Our task is to find the share of Ge replaced by C at which Ge (P6_3/mmc) has a lattice parameter a of 2.4545 Å, within 0.0700 Å. We shall do this by running r2SCAN calculations in GPAW. We are limited to a fixed set of settings here, namely 0, 25, 62.5, 87.5 and 100 %, so no other values can be chosen.

A first run at 0 % returns 3.9989 Å. Our first run sat at one end of the range of settings, and the value it gave was too high. The only way forward is towards the other end, so we try 25 % next and obtain 3.6061 Å.

The last two runs define a straight line, which crosses the target near 98 %. The closest setting on offer is 100 %. It gives 2.5008 Å. This is within the tolerance, so the search ends here.

The table below lists every run described above, in the order in which they were carried out.

```
share replaced (%)   a (Å)
0                   3.9989
25                  3.6061
100                 2.5008
```